The task is to find, among 16 films that contain bromine, a crystal whose electron affinity is 4.231 eV to within 0.200 eV. I run PBEsol calculations in GPAW for one candidate after another. Earlier calculations give the mean nearest-neighbour distance of each candidate, listed in the table below.

| candidate | crystal structure | film | mean nearest-neighbour distance (Å) |
|---|---|---|---|
| RbAg2Br3(001) | – | 10 Å, Ag at the surface | 2.921 |
| Cd2AsBr(11-20) | P3m1 | 4.4 Å | 2.551 |
| CsSrBr3(001) | Pnma | 8.1 Å | 3.056 |
| Cs2PtBr6(110) | Fm-3m | 11.3 Å | 2.741 |
| Cs2NaBr3(11-20) | P-3m1 | 7.1 Å | 3.210 |
| CsBr(110) | CsCl type | 9.0 Å | 3.643 |
| Cs3I2Br(100) | Cmmm | 6.3 Å | 3.712 |
| NbSeBr(001) | F-43m | 10.3 Å | 2.571 |
| Rb2SnBr6(111) | Fm-3m | 12.3 Å | 2.840 |
| CuAgBrCl(11-20) | P3m1 | 4.0 Å | 2.299 |
| LiAlBr4(100) | Cmmm | 12.6 Å | 2.459 |
| KAgBr2(10-10) | P-3m1 | 3.7 Å | 2.856 |
| NaAgBrCl(11-20) | R3m | 6.1 Å | 2.583 |
| CsRbSiI5Br(010) | Imm2 | 11.9 Å | 2.865 |
| CsBiBrF5(11-20) | – | 8 Å, Br at the surface | 2.220 |
| CuBr(110) | zinc blende | 7.9 Å | 2.387 |

Within films that contain bromine, the earlier data show that a larger mean nearest-neighbour distance usually means a smaller electron affinity. This guides which crystal I look at next. I start with Cd2AsBr(11-20), whose electron affinity comes out as 3.686 eV. Too low, so the next candidate should have a smaller mean nearest-neighbour distance. I pick CuBr(110), with 2.387 Å, which gives 4.195 eV. This crystal meets the requirement, so no further candidates need to be checked.